# Dependence of the mean nearest-neighbour distance of ZrTiCu2 (Amm2) on biaxial strain in the (100) plane

The target is a mean nearest-neighbour distance of 2.5765 Å for ZrTiCu2 (Amm2), within 0.0010 Å. The corresponding biaxial strain in the (100) plane is located by a sequence of PBEsol calculations in GPAW 26.7.0. Only the settings -1.6, -0.8, 0, +0.8 and +1.6 % are accessible to the calculations.

Starting at +1.6 %, the calculation returns 2.5589 Å. The search began at an extreme of the available settings. The value obtained there was too low, which leaves only settings on one side. Of these, +0.8 % is taken next and gives 2.5646 Å.

A straight line through the last two runs reaches the target at about −0.87 %. The nearest available setting, −0.8 %, gives 2.5768 Å. The target, 2.5765 Å, is thus reached within the tolerance after three runs.